Using GPAW with PBEsol, I determine at which biaxial strain in its plane the mean nearest-neighbour distance of TaMoSe4 (single layer) is 2.5491 Å, to within 0.0010 Å. The set of settings I can compute is fixed to -2.4, -1.2, 0, +1.2 and +2.4 %, and no other setting can be checked.

My first calculation is at 0 %, with a result of 2.5431 Å. So far the value is too low. It is known that stretching a crystal usually moves its atoms apart. I therefore choose +2.4 % as the next setting and obtain 2.5564 Å. From a straight line through the last two results, I expect the target near +1.1 %. At +1.2 %, the nearest setting I can use, the result is 2.5487 Å. This is within the tolerance, so I stop here.